### Which pressure gives Zn (hcp) the wanted volume per atom

To find the pressure at which the volume per atom of Zn (hcp) is 12.69 Å³, within 0.10 Å³, I ran a series of calculations with r2SCAN in the unnamed plane-wave code. I should add that I can only run the calculations at 0, 5, 10, 15 and 20 GPa and at nothing in between.

The first run, at 0 GPa, gave 14.35 Å³.

Since the value was too high and pressure lowers the volume per atom, the sensible next step was 10 GPa. It gave 12.91 Å³.

The change was in the right direction, only too small, so I moved further to 15 GPa. That gave 12.63 Å³.

Since this lies within the tolerance, the search was complete after three runs.